Runs with r2SCAN+SOC in the unnamed code are used to find the share of N replaced by C at which Ta3Nb4VN8 (Cm) reaches a density of states near the Fermi level of 0.696 states/eV per atom. A deviation of up to 0.030 states/eV per atom is accepted. Before these calculations, the structures had been relaxed with r2SCAN. The runs are limited to 0, 25, 62.5, 75 and 100 %.

The first run, at 0 %, gives 0.092 states/eV per atom.

The first run sat at the edge of the available settings. Its value came out too low. All remaining candidates lie on one side, and 62.5 % is next. It yields 0.562 states/eV per atom.

A straight line through the two latest points suggests 80 %. Running at 75 %, as close as the settings allow, gives 0.615 states/eV per atom.

The last two runs, joined by a straight line, hit the target near 94 %. The closest available setting is 100 %, which gives 0.697 states/eV per atom.

This result meets the target. The search stops after four runs.